This section searches 12 crystals of space group P4/mmm for one with a Debye temperature of 663 K within 20 K. Each candidate's Debye temperature is calculated in turn with r2SCAN, using the unnamed plane-wave code.

Earlier calculations give the following values of mean nearest-neighbour distance for the candidates.

```
candidate	mean nearest-neighbour distance (Å)
YInN2	2.39
Mn4Co3Ni	2.47
AcLa	3.85
Li2MgHg	2.96
YAlN2	2.28
NbIr	2.80
Al6Ni3PtRu2	2.53
RbKBr2	3.49
Al2NiRu	2.54
YGaN2	2.31
TaVW2	2.73
GaRh5P	2.46
```

Among crystals of space group P4/mmm, a larger mean nearest-neighbour distance has mostly gone with a lower Debye temperature in earlier results. This trend is used to choose which candidate to try.

1. The search starts with Mn4Co3Ni, which gives 536 K.
2. The value falls short of the target, so the next candidate should have a smaller mean nearest-neighbour distance. YGaN2, at 2.31 Å, gives 610 K.
3. Drawing a straight line through the two latest results gives a mean nearest-neighbour distance of about 2.20 Å. YAlN2, with 2.28 Å, is the nearest of those remaining and gives 770 K.

No crystal meeting the requirement was identified. The results gathered so far, together with the selection rule, indicate a mean nearest-neighbour distance in the range 2.28 Å to 2.31 Å. There is no untried candidate in that range. Of the crystals examined, YGaN2 came nearest, at 610 K.